## Tuning the lattice parameter a of Ru (fcc) through the share of Ru replaced by Fe

To find the share of Ru replaced by Fe at which Ru (fcc) attains a lattice parameter a of 3.456 Å, within 0.020 Å, we performed a series of PET-OMat-S calculations with UPET. Since runs are possible only at 0, 25, 50, 75 and 100 %, the answer is restricted to these values.

Starting at 25 %, we obtain 3.738 Å.

With the value above the target and only one run available, we probed the dependence with a calculation at 75 %, which gives 3.570 Å.

Although the change went the right way, it was too small, and the next calculation was therefore made further on, at 100 %. It yields 3.457 Å.

The run at 100 % meets the target with a value of 3.457 Å, concluding the search after three runs.